This report follows a search among 10 arsenic-doped crystals. The target is a maximum gap near the Fermi level of 0.272 eV within 0.050 eV, and we calculate each candidate with PBEsol in Quantum ESPRESSO.

The following table collects the change in volume per atom of the candidates from earlier calculations.

| candidate | crystal structure | defect | change in volume (%) |
|---|---|---|---|
| Zr2SN2 | C2/m | As-doped, +2.4% biaxial strain in the (11-20) plane, cell of 35 atoms | 0.13 |
| YGa4InN6 | P3m1 | As-doped, cell of 36 atoms | 3.78 |
| ZnS | P6_3mc | As-doped, cell of 48 atoms | 0.63 |
| Cd3Te2Se | P3m1 | As-doped, cell of 36 atoms | -0.35 |
| BaCd2P2 | P-3m1 | As-doped, cell of 30 atoms | 0.64 |
| Zn5CdS6 | P3m1 | As-doped, cell of 36 atoms | 0.47 |
| CdSe | wurtzite | As-doped, cell of 36 atoms | -0.15 |
| Si5Ge | P2/m | As-doped, cell of 24 atoms | -0.33 |
| ScTlS2 | P6_3/mmc | As-doped, cell of 32 atoms | 0.35 |
| BeCd3SeS3 | R3m | As-doped, cell of 32 atoms | 0.00 |

The choice follows a trend from earlier results for arsenic-doped crystals: where the change in volume per atom is larger, the maximum gap near the Fermi level is mostly larger. For As-doped Zr2SN2, the first candidate, we get 0.410 eV. We are above the target and move to a smaller change in volume per atom: As-doped Si5Ge, at -0.33 %, yields 0.249 eV. The search ends with As-doped Si5Ge, which gives 0.249 eV and meets the target.